The question here is what share of S replaced by Se brings the lattice parameter a of NaLiS2 (P3m1) to 4.44 Å, to within 0.01 Å. Calculations with PET-OMat-S in UPET 0.3.1 answer it. The settings we could run are 0, 25, 50, 75 and 100 %. Nothing in between was computed.

Starting point 25 %, result 4.32 Å.

Below target. To see which way to go, the next run is at 75 %, with 4.44 Å.

That is within the tolerance, so the search stops here.